To determine the biaxial strain in the (001) plane that gives Hg4Te2SeS (Aem2) a volume per atom of 29.848 Å³ (within 0.030 Å³), I performed calculations with Stillinger-Weber in LAMMPS 22 Jul 2025. Calculations are available only at the following settings: -2.25, -1.5, -0.75 and 0 %.

The first run, at -2.25 %, gives 29.392 Å³. The value so far is too low. Since stretching a crystal usually gives it more volume, I move to -0.75 %, which gives 29.745 Å³. A linear estimate from the last two results places the target near -0.31 %. I therefore ran at 0 %, the closest setting available, which gives 29.918 Å³. The closest I can get is 0 %, which gives 29.918 Å³. The target of 29.848 Å³ lies between the results for -0.75 % and 0 %, neighbouring settings with no other available setting between them, and neither is within the tolerance. Joining the two results by a straight line, I find the target at about -0.30 %.